In search of the right biaxial strain in the (0001) plane: the volume per atom of Al (hcp)

Calculations with PBE, performed in GPAW, are used to locate the biaxial strain in the (0001) plane at which Al (hcp) has a volume per atom of 16.42 Å³, within 0.02 Å³. Within this study, a crystal can be computed at -2.4, -1.6, -0.8 and 0 % only.

A first calculation at 0 % yields 16.66 Å³. It is well established that stretching a crystal usually gives it more volume. As the current result was too high, the setting -0.8 % was the sensible next choice, and it returned 16.42 Å³. That is close enough to the target of 16.42 Å³, so the search stops after two runs.